**Selecting from crystals that contain arsenic by minimum direct gap**

We search 12 crystals that contain arsenic for a minimum direct gap of 0.91 eV within 0.06 eV, calculating each candidate separately with PBEsol in PySCF 2.15.1. The crystal structures come from an earlier relaxation with r2SCAN. The mean atomic mass is available in advance for every candidate and appears in the table below.

```
candidate	structure	mean atomic mass (u)
Al3GaIn2As6	P3m1	69.2
Ga2AsP	P-4m2	61.3
SrCa2As2	P-3m1	63.5
SrMg2AsP	P3m1	48.4
AlAs	Pa-3	51.0
Al2In2As3P	Pm	67.4
Al5As2P3	I-4m2	37.8
BaMg2AsP	P3m1	58.4
TaRuAs	half-Heusler	119.0
SrZn2As2	P-3m1	73.6
B3Sb2As	P3m1	58.5
B3AsP2	P3m1	28.2
```

This trend holds for crystals that contain arsenic in earlier results: as the mean atomic mass gets higher, the minimum direct gap mostly gets smaller. It guides which candidate comes next.

1. For B3AsP2, the first candidate, the calculation yields 2.59 eV.
2. The result exceeds the target. We pick SrZn2As2, with a higher mean atomic mass of 73.6 u, and obtain 0.24 eV.
3. A straight line through the last two results puts the target at a mean atomic mass of about 60.7 u. Among the remaining candidates, Ga2AsP comes nearest (61.3 u), and it gives 0.94 eV.

This crystal reaches the target of 0.91 eV within the tolerance, and the search stops.